**Finding a target maximum zone-centre phonon frequency without LO shift among crystals that contain indium**

Which of 13 crystals that contain indium has a maximum zone-centre phonon frequency without LO shift of 302.05 cm⁻¹, within 20.00 cm⁻¹? This is answered by calculating the maximum zone-centre phonon frequency without LO shift of one candidate at a time, with PET-OMat-S in UPET. The search uses the mean atomic mass of each candidate, already known and given in this table.

```
candidate            mean atomic mass (u)
InGeBiSe4 (I-4m2)                   101.8
Al4InP4N (R3m)                       36.1
MgInNi2 (Heusler)                    64.1
In4As3P (P3m1)                       89.4
In3Ag5 (P-3m1)                      110.5
Al2In4P3N3 (P3m1)                    54.0
YGaIn2O6 (P-6m2)                     48.4
InCu4Sn2Sb (I4/mmm)                  91.0
InCuAuBi (P3m1)                     146.1
In3Sb2P (P3m1)                      103.2
Y2InN3 (I4/mmm)                      55.8
In2Ni6BiSb (Pmm2)                    91.3
In2B3Sb5 (R3m)                       87.1
```

Among crystals that contain indium, earlier results suggest that the maximum zone-centre phonon frequency without LO shift mostly falls as the mean atomic mass rises. The search uses this to choose the next candidate.

The first candidate is Al2In4P3N3, and its maximum zone-centre phonon frequency without LO shift comes out as 703.63 cm⁻¹.

Too high, so the next choice is In3Ag5, whose mean atomic mass is higher (110.5 u). The result is 153.29 cm⁻¹.

A linear estimate from the last two results places the target near a mean atomic mass of 95.2 u. The closest remaining candidate is In2Ni6BiSb, at 91.3 u. It gives 282.23 cm⁻¹.

In2Ni6BiSb gives 282.23 cm⁻¹, which meets the target of 302.05 cm⁻¹. In all, three runs were made.